Searching films that contain silicon for a chosen ionisation energy

We look for the crystal among 15 films that contain silicon whose ionisation energy is 6.124 eV, within 0.200 eV, and calculate the ionisation energy of one candidate at a time with HSE06@PBE in GPAW 26.7.0. A prior relaxation with PBEsol supplies the crystal structures for these calculations. Previous calculations fix the band gap of every candidate. The table below gathers these results.

```
candidate        crystal structure                              film  band gap (eV)
Al2SiO5(001)                  Cmcm                             4.5 Å            4.5
NaSi2N3(110)                Cmc2_1                            14.3 Å            4.3
SiGeO4(001)                P-42_1m                            11.2 Å            2.9
SiSn(010)                     Amm2                  16.9 Å, H-capped            1.3
SrCaSi(010)                   Pnma                             9.8 Å            0.7
Mg2Si3GeN6(110)                  –           10 Å, Ge at the surface            3.2
MgSiP2(110)                  I-42d                             8.1 Å            1.8
Ga2SiGeO7(010)                  Cm                             4.1 Å            3.5
Li4SiGeO6(010)                  Cm                            14.2 Å            6.0
ZnSiN2(100)                 Pna2_1                            13.1 Å            3.5
Si3F(0001)                       –  10 Å, H-capped, F at the surface            1.3
HfSiC2(11-20)                  R3m                             6.6 Å            1.6
GeSiC2(11-20)                  R3m                   7.9 Å, H-capped            3.1
BaTlSiH(11-20)                P3m1                             4.5 Å            0.6
Si3Ge(11-20)                  P3m1                   3.9 Å, H-capped            3.7
```

Earlier results for films that contain silicon show that those with a larger band gap mostly have a higher ionisation energy, and this guides the choice of the next candidate.

First in line is SrCaSi(010), with a calculated ionisation energy of 3.029 eV. To raise the result, the next candidate is Si3Ge(11-20), whose band gap of 3.7 eV is larger. It gives 6.011 eV. This meets the target of 6.124 eV, so this crystal is the one sought.